We searched 8 films that contain niobium for one with a work function of 4.314 eV (within 0.020 eV). Candidates were calculated one after another with r2SCAN in VASP 6.6.1.

Values of mean nearest-neighbour distance for all candidates were available from earlier calculations:

| candidate | crystal structure | film | mean nearest-neighbour distance (Å) |
|---|---|---|---|
| Ta2NbSi6(001) | C222 | 19.7 Å | 2.5760 |
| Zr2NbCN2(010) | Imm2 | 4.5 Å | 2.1782 |
| TaNb2Al9(001) | Immm | 17.2 Å | 2.6958 |
| NbMo(110) | CsCl type | 6.8 Å | 2.7488 |
| TaNbAs4(010) | Cm | 5.1 Å | 2.5456 |
| NbSi2(0001) | P6_422 | 11.0 Å | 2.5774 |
| TiNbCu2(110) | P4mm | 6.6 Å | 2.5436 |
| NbWMo(010) | Fmm2 | 9.0 Å | 2.7187 |

Among films that contain niobium, a larger mean nearest-neighbour distance had mostly gone with a larger work function in earlier results, and we chose candidates accordingly.

The first candidate was Zr2NbCN2(010), and its work function came out as 2.644 eV. The value was below the target. We moved to a larger mean nearest-neighbour distance and took TaNb2Al9(001) (2.6958 Å), which gave 4.362 eV. This was too high, so a crystal with a smaller mean nearest-neighbour distance came next: NbSi2(0001), whose mean nearest-neighbour distance is 2.5774 Å. It gave 4.055 eV. The search was closed after three runs without finding a suitable crystal. To reach 4.314 eV, the mean nearest-neighbour distance would have had to lie between 2.5774 Å and 2.6958 Å, going by the rule and the results obtained. The untried candidates all fell outside this range. The closest value recorded was 4.362 eV, for TaNb2Al9(001).